The problem is to find the biaxial strain in the (100) plane at which the density of ZrSnPb2O6 (Amm2) reaches 8.78 g/cm³, within 0.01 g/cm³. Calculations with PET-OMAD-S in UPET are used to answer it. Runs may be carried out at -2.25, -1.5, -0.75 and 0 %, and at no other settings.

The calculation at 0 %, our starting point, gives 8.52 g/cm³. Because stretching a crystal usually lowers its density, a result that is too low tells us on which side of the current setting to look. The next run uses -0.75 % and yields 8.61 g/cm³. From a linear estimate based on the last two runs, the target should be reached at about -2.17 %. The run at -2.25 %, the nearest possible setting, gives 8.78 g/cm³. This agrees with the target within the tolerance, and the search concludes.